Selecting from crystals that contain lanthanum by density of states near the Fermi level

The candidates are 11 crystals that contain lanthanum. The goal is a density of states near the Fermi level of 0.426 states/eV per atom, within 0.030 states/eV per atom. Each candidate is calculated separately with PBE in SIESTA. The crystal structures were relaxed beforehand with PBEsol.

The mean atomic mass of every candidate is already known and is listed below.

```
candidate,mean atomic mass (u)
La3Ge7 (Cmmm),92.51
La6MgAl (P4/mmm),110.59
LaNi2Si3 (P6/mmm),56.76
LaNiBN (P4/nmm),55.60
SrLaPd4As4 (C2/m),95.19
LaTi2BiO6 (Cm),53.96
LaScFe2O6 (R32),39.16
La2TiCoO6 (P4/mmm),48.06
LaMg4Si3 (P4/mmm),40.05
LaTi2SbO6 (Cm),45.24
LaFeNi4 (P-6m2),71.59
```

In earlier results for crystals that contain lanthanum, the mean atomic mass and the density of states near the Fermi level mostly rise together. Candidates with a higher mean atomic mass are therefore expected to have a higher density of states near the Fermi level. This guides the choice.

The first candidate is LaTi2BiO6. Its density of states near the Fermi level comes out as 0.217 states/eV per atom. The value falls short of the target. A crystal with a higher mean atomic mass is chosen next: LaFeNi4, at 71.59 u. It gives 0.943 states/eV per atom. A straight line through the last two results puts the target at a mean atomic mass of about 59.04 u. Among the remaining candidates, LaNi2Si3 comes nearest, at 56.76 u. It gives 0.473 states/eV per atom. A linear estimate from the last two results points to a mean atomic mass of about 55.28 u. The closest remaining candidate is LaNiBN, with 55.60 u. Its result is 0.428 states/eV per atom. Its result matches the target of 0.426 states/eV per atom within the tolerance. This crystal is the one sought.